Finding the strain along [0001] under uniaxial stress that gives MnTe (NiAs type) the wanted density

To find the strain along [0001] under uniaxial stress that brings the density of MnTe (NiAs type) to 6.499 g/cm³, within a tolerance of 0.006 g/cm³, a sequence of PBE calculations was run with VASP. It should be kept in mind that the available settings are limited to -4.5, -3, -1.5 and 0 %.

The opening run is made at −3 % and returns 6.539 g/cm³. The result so far was too high, and since stretching a crystal usually lowers its density, the next run used 0 %, which gave 6.462 g/cm³. A straight line through the last two runs reaches the target at about −1.4 %, and the nearest available setting, −1.5 %, gives 6.499 g/cm³. This lies within the tolerance, and the search ended there.